The question here is at which biaxial strain in the (001) plane the density of NiPt3Si4 (Pmc2_1) reaches 10.66 g/cm³, within 0.02 g/cm³, and we answer it with PBE calculations in VASP 6.6.1. Now, runs can be done at -1.5, -0.75, 0, +0.75 and +1.5 %, but not at any other setting.

Beginning at 0 %, the result is 10.75 g/cm³. The value so far is too high, and since stretching a crystal usually lowers its density, the next setting to try is +1.5 %, which gives 10.59 g/cm³. Following a straight line through the last two results lands us near +0.84 %. Running at the closest setting, +0.75 %, we get 10.67 g/cm³. That is close enough, and with three runs made the search is finished.